## Picking one of the crystals of three elements to match an effective hole mass

The aim is to find, among 12 crystals of three elements, one with an effective hole mass of 0.936 mₑ (tolerance 0.070 mₑ). Each candidate is calculated in turn with r2SCAN in GPAW 26.7.0.

The band gap of each candidate is known from earlier calculations:

```
candidate         band gap (eV)
YVS4 (I4_1/amd)            0.83
Lu4Ti3O12 (R-3)            3.12
GeC3O8 (C2)                5.11
LiInS2 (I-42d)             2.70
Ga2GeS (I-42d)             1.18
Ca3SiO (Imma)              0.35
ScAlAs2 (P-4m2)            1.26
Sr2ZnP2 (I4/mmm)           0.78
Si14GeSn (P-42m)           0.51
CsBaBr3 (Pnma)             5.02
AlBP2 (P-4m2)              0.96
Ti3Cd2O8 (R-3m)            2.28
```

The choice is guided by earlier results for crystals of three elements, where a larger band gap mostly came with a larger effective hole mass.

The calculated effective hole mass of Sr2ZnP2, the first candidate, is 0.459 mₑ. Too low. Moving to a larger band gap, I ran Ti3Cd2O8 (band gap 2.28 eV) and got 1.970 mₑ. Linear estimate from the last two points: band gap about 1.25 eV. Nearest candidate left: ScAlAs2 at 1.26 eV. Result: 0.914 mₑ. This crystal meets the target within the tolerance. Total: three runs.